The task is to find which of 9 crystals of two elements has a Debye temperature of 367.24 K, within 9.00 K. For this, the Debye temperature of one candidate after another is calculated with LDA, using SIESTA 5.4.2.

Earlier calculations have provided the volume per atom of all candidates. They are collected in the following table.

| candidate | volume per atom (Å³) |
|---|---|
| TiN (rock salt) | 9.2 |
| ZnIr (CsCl type) | 13.1 |
| LiGa (Fd-3m) | 14.1 |
| RuSb2 (Pnnm) | 21.1 |
| SnO2 (rutile) | 12.2 |
| CaTe (rock salt) | 30.3 |
| GeSn (Pmma) | 28.4 |
| CoSn (P6/mmm) | 16.1 |
| Au2Pb (cubic Laves) | 20.4 |

The choice of candidates can be guided by earlier results for crystals of two elements. In those, the Debye temperature was mostly lower when the volume per atom was larger.

To begin with, the Debye temperature of CaTe is calculated. It is 261.67 K. The value is too low. The next candidate is therefore GeSn, whose volume per atom of 28.4 Å³ is smaller, and 249.82 K is found for it. With GeSn, the search has moved away from the target, contrary to the rule of thumb. Volume per atom is thus only a rough guide, and further candidates are tried. A smaller volume per atom should bring the value up, so RuSb2 is chosen, with 21.1 Å³. Its result is 373.47 K. This result lies within the tolerance, and the search among the crystals is stopped here after three runs.